Finding the biaxial strain in the (001) plane at which SrSnO3 (Imma) reaches a target minimum optical phonon frequency

Goal: find the biaxial strain in the (001) plane that gives SrSnO3 (Imma) a minimum optical phonon frequency of 101.7 cm⁻¹, to within 1.0 cm⁻¹. Method: PBEsol in VASP. Runs are possible only at -4.5, -3, -1.5 and 0 %.

We start at -4.5 %. The result is 104.3 cm⁻¹. The first run used the setting at one end of the range, and its value came out too high. Only settings on one side remain, so -1.5 % is next. It gives 88.2 cm⁻¹. The results at -4.5 % and -1.5 % bracket the target. We try -3 %, which lies between them. The value is 99.0 cm⁻¹. No setting meets the target. -4.5 % and -3 % are neighbours, and 101.7 cm⁻¹ lies between their results. Neither result is within the tolerance. The closest is -4.5 %, with 104.3 cm⁻¹. A straight line between the two results reaches 101.7 cm⁻¹ at about -3.8 %.